Finding the strain along [001] under uniaxial stress that gives Zr2CN (P4/mmm) a chosen transverse strain

At what strain along [001] under uniaxial stress does the transverse strain of Zr2CN (P4/mmm) come to -0.260 %, within 0.050 %? Calculations with r2SCAN in the unnamed plane-wave code answer this. The available settings are limited to -3, -1.5, +1.5 and +3 %.

Our first try is at +3 %, which gives -0.510 %. Our current value is too low, and a crystal that is stretched in one direction usually shrinks across it. The search therefore moves to -1.5 %, which gives 0.281 %.

A straight line through the last two runs reaches the target at about +1.6 %. The nearest setting available is +1.5 %, which gives -0.265 %. This lies within the tolerance around the target of -0.260 %, and the search stops after three runs.